Which of the crystals that contain barium has the wanted maximum instantaneous d-shell moment

This search goes through 13 crystals that contain barium for a maximum instantaneous d-shell moment of 3.90 μB, within 0.10 μB. PBEsol+DMFT calculations in w2dynamics treat one candidate at a time. The crystal structures were relaxed beforehand with r2SCAN. DMFT describes the paramagnet at 600 K.

The table lists the maximum lasting d-shell moment of each candidate, taken from earlier calculations.

| candidate | max. lasting moment of a d shell (μB) |
|---|---|
| Ba3CaRu2Se9 (P-3m1) | 0.2 |
| BaNi4O8 (R-3m) | 1.7 |
| BaFeO3 (cubic perovskite) | 3.8 |
| Ba2SrFe3O9 (P-3m1) | 3.8 |
| BaWMoO6 (P312) | 1.7 |
| BaCu3O4 (Cmmm) | 0.5 |
| BaSrNi2S6 (P-3m1) | 0.0 |
| BaSrZrNbO6 (F-43m) | 0.3 |
| BaPd4O8 (R-3m) | 1.4 |
| BaSrCuO3 (Pmmn) | 0.3 |
| BaPd3O4 (Cmmm) | 0.0 |
| Ba2NiF6 (I4/mmm) | 1.9 |
| Ba2PdF6 (I4/mmm) | 1.8 |

In earlier results for crystals that contain barium, maximum lasting d-shell moment and maximum instantaneous d-shell moment mostly rise together. A candidate with a larger maximum lasting d-shell moment is therefore expected to have a larger maximum instantaneous d-shell moment. For BaNi4O8, the first candidate, the maximum instantaneous d-shell moment comes out as 1.81 μB. The result falls short of the target, so a crystal with a larger maximum lasting d-shell moment follows. BaFeO3, with 3.8 μB, gives 3.96 μB. The result lies within the tolerance, so this is the crystal being sought.